In this part I wanted to find out which of 9 crystals that contain cadmium has a band gap of 0.6 eV, within 0.1 eV. I calculated the band gap for one candidate at a time with PBE+D3(BJ) in the unnamed code. The candidates and their known mean atomic mass are given in the following table.

\begin{tabular}{lrr}
\hline
candidate & structure & mean atomic mass (u) \\
\hline
CdH4C4N2Cl2 & P-1 & 20.3 \\
CdF2 & fluorite & 50.1 \\
CdS & zinc blende & 72.2 \\
CdIn2O4 & Fd-3m & 58.0 \\
In2CdO4 & spinel & 58.0 \\
SrCdSiS4 & Ama2 & 50.9 \\
CdAl2O4 & spinel & 32.9 \\
CdSe & zinc blende & 95.7 \\
CdTe & rock salt & 120.0 \\
\hline
\end{tabular}

My choice was guided by a trend in earlier results for crystals that contain cadmium: those with a higher mean atomic mass mostly have a smaller band gap.

The search started with CdH4C4N2Cl2, whose band gap turned out to be 2.0 eV. To bring the result down, I went to CdIn2O4, which has a higher mean atomic mass (58.0 u). Its result was 1.0 eV. A straight line through the last two results puts the target at a mean atomic mass of about 73.1 u. Of the candidates left, CdS (72.2 u) comes nearest, and it gave 1.1 eV. Against my expectation, CdS moved the result away from the target. So other things besides the mean atomic mass must play a role, and I carried on. Because the result was too high, I looked for a higher mean atomic mass and chose CdSe at 95.7 u. I got 0.6 eV. So this is the crystal I was searching for, and I stopped at this point.